### Crystals that contain germanium screened by volume per atom

This search looked for a crystal among 10 crystals that contain germanium whose volume per atom came to 16.30 Å³ within 0.80 Å³, calculating each candidate in turn with PBE in VASP.

The known values of mean atomic mass for the candidates were:

| candidate | mean atomic mass (u) |
|---|---|
| GeSb2Te4 (I-4m2) | 118.1 |
| Rb5MnGe8 (R-3m) | 76.0 |
| MgCuGe2O4 (Pm) | 37.1 |
| Zr2CoGe3Sn (Cmcm) | 82.6 |
| Pt2SiGe (Pmm2) | 122.7 |
| HfGe2SnO8 (I-4m2) | 47.5 |
| Ni2SiGe (P4/mmm) | 54.5 |
| TaPtGe (P4/nmm) | 149.6 |
| HfW3Si3Ge (Pm) | 110.9 |
| Ti3PdSi2Ge2 (Pm) | 56.4 |

Earlier results for crystals that contain germanium had shown that those with a higher mean atomic mass mostly had a larger volume per atom. This guided the choice of candidates.

1. Calculation began with Zr2CoGe3Sn, whose volume per atom came out at 18.27 Å³.
2. This was too high, so a crystal with a lower mean atomic mass came next: Rb5MnGe8, with 76.0 u. It gave 33.63 Å³.
3. With Rb5MnGe8, the result went the wrong way despite the rule of thumb, which showed that the mean atomic mass alone did not settle the matter. The search was continued. Since the value was above the target, the search moved to a lower mean atomic mass with MgCuGe2O4, at 37.1 u, which gave 16.68 Å³.

This was the crystal that had been looked for, and the search ended.